At which pressure does the basal-plane phonon-limited resistivity at 300 K of MoP (WC type) reach 10.86 μΩ cm, within 0.10 μΩ cm? This question is answered by calculations with PBEsol in the unnamed plane-wave code. Only the settings 0, 4, 8 and 16 GPa can be used in the calculations.

At 0 GPa, the calculation yields 11.49 μΩ cm. An initial value above the target, obtained at the limit of the range, left settings on only one side to try. Next was 8 GPa: 10.29 μΩ cm.

The last two runs suggest, by a linear estimate, a setting of about 4.2 GPa. The closest one available is 4 GPa, and it yields 10.85 μΩ cm. This agrees with the target of 10.86 μΩ cm within the tolerance, which concludes the search after three runs.